Which of 9 point defects in crystals that contain nitrogen has a defect formation energy of 2.15 eV, within 0.30 eV? To find out, we calculate the defect formation energy for one candidate after another with SevenNet-0 in SevenNet 0.13.0.

Earlier calculations already give the outward shift of the neighbours of each candidate, as listed in the table below.

```
candidate	crystal structure	defect	mean outward shift of neighbours (Å)
Al2Ga3N5	Cm	Ga vacancy (site 1 of 3), cell of 29 atoms	0.11
ScAl5N6	Cm	N vacancy (site 1 of 6), cell of 35 atoms	0.04
AlN	wurtzite	Al vacancy, cell of 35 atoms	0.16
Zr5CN4	C2/m	Zr vacancy (next to 6 N), cell of 29 atoms	0.14
Ti2AlN	P6_3/mmc	N vacancy, cell of 31 atoms	0.04
GaN	wurtzite	N vacancy, cell of 35 atoms	-0.15
WN	WC type	W vacancy, cell of 35 atoms	0.08
Zr2Nb3CN4	Cm	N vacancy (site 3 of 4), cell of 29 atoms	0.00
ScGaN2	P3m1	Sc vacancy, cell of 35 atoms	0.21
```

Since earlier results for point defects in crystals that contain nitrogen show that those with a larger outward shift of the neighbours mostly have a higher defect formation energy, we let the outward shift of the neighbours guide which candidate comes next. Starting with the N vacancy in Ti2AlN, the defect formation energy is 4.38 eV. That is too high, so a crystal with a smaller outward shift of the neighbours is next: the N vacancy in Zr2Nb3CN4, whose outward shift of the neighbours is 0.00 Å. It gives 2.36 eV. This crystal therefore fulfils the search, which ends after two runs.